The question here is at which biaxial strain in the (110) plane the volume per atom of BaSrTi2O6 (P4/mmm) reaches 13.10 Å³, within 0.03 Å³. Calculations with PET-OMat-S in UPET 0.3.1 are used to answer it. Calculations can be run only at the following settings: 0, +1.2, +2.4 and +3.6 %.

A first run at 0 % gives 12.69 Å³. So far the result is too low. It is known that stretching a crystal usually gives it more volume, and this points to +1.2 % as the next setting. That run gives 12.89 Å³. The straight line through the last two points crosses the target at about +2.5 %. Running at +2.4 %, the closest available setting, gives 13.09 Å³. That is within the accepted range of the target, so the search finishes here.